### Matching the density of ZrTiPd2Sn2 (P-4m2) to a target through the pressure

Using CP2K 2026.2 and PBE, we sought the pressure at which the density of ZrTiPd2Sn2 (P-4m2) comes to 8.04 g/cm³, with a tolerance of 0.02 g/cm³. Runs are available only at 0, 2, 4 and 6 GPa.

The run at 0 GPa comes first and gives 7.69 g/cm³. Because pressure raises the density, a result that is too low points to 4 GPa. That run gives 7.93 g/cm³. A linear estimate from the last two runs puts the target at about 5.8 GPa, so we run the closest setting, 6 GPa, and get 8.05 g/cm³. That is within tolerance, so no further run is needed. The search took three runs.